## Locating a required maximum zone-centre phonon frequency without LO shift among crystals that contain bromine

This experiment searches 8 crystals that contain bromine for a maximum zone-centre phonon frequency without LO shift of 163.83 cm⁻¹, with a tolerance of 4.00 cm⁻¹. The maximum zone-centre phonon frequency without LO shift of each candidate is obtained separately with PBEsol in GPAW. The candidates and their mean nearest-neighbour distance, as obtained in earlier calculations, are set out below.

| candidate | mean nearest-neighbour distance (Å) |
|---|---|
| RbSn2AsBr2 (P-6m2) | 3.110 |
| NaSn2AsBr2 (P-6m2) | 2.933 |
| AgSn2AsBr2 (P-6m2) | 2.870 |
| Li4BrCl3 (C2/m) | 2.535 |
| NaSr2SiBr (P4mm) | 2.970 |
| CsSn2AsBr2 (P-6m2) | 3.138 |
| KSn2AsBr2 (P-6m2) | 3.064 |
| Tl3Br2Cl (P-6m2) | 3.218 |

Among crystals that contain bromine, earlier calculations indicate that a larger mean nearest-neighbour distance usually goes with a lower maximum zone-centre phonon frequency without LO shift, and the search is guided accordingly.

The calculation of Li4BrCl3, as first candidate, yields 400.54 cm⁻¹.

Since the value lies above the target, RbSn2AsBr2 is chosen for its larger mean nearest-neighbour distance of 3.110 Å. Its result is 157.76 cm⁻¹.

Linear estimate from the last two results: a mean nearest-neighbour distance of about 3.096 Å. The closest candidate left is KSn2AsBr2, at 3.064 Å, which gives 161.65 cm⁻¹.

That identifies the crystal in question, and the search stops here.